Search among crystals of space group P3m1 that contain palladium for a target Fermi velocity

This search looked for a Fermi velocity of 2.41 ×10⁵ m/s, within 0.10 ×10⁵ m/s, among 10 crystals of space group P3m1 that contain palladium. The Fermi velocity was computed candidate by candidate with PBEsol in Quantum ESPRESSO.

The table below gives the known mean atomic mass of every candidate.

| candidate | mean atomic mass (u) |
|---|---|
| CoPdPt | 120.1 |
| InCuPd2 | 97.8 |
| PdPtSnSb | 135.5 |
| CoNi2Pd | 70.7 |
| NiAuPdSn | 120.2 |
| Fe2PdPt | 103.3 |
| Fe2NiPd | 69.2 |
| CoNiPd2 | 82.6 |
| CoNiPd | 74.7 |
| FeCoPd | 73.7 |

Earlier results for crystals of space group P3m1 that contain palladium showed that those with a higher mean atomic mass mostly had a higher Fermi velocity. This trend guided the choice of candidates.

The first candidate was CoNiPd2, with a calculated Fermi velocity of 2.91 ×10⁵ m/s.

Above target, so the search moved to a lower mean atomic mass: FeCoPd (73.7 u) gave 2.41 ×10⁵ m/s.

This crystal met the target, so the search stopped here.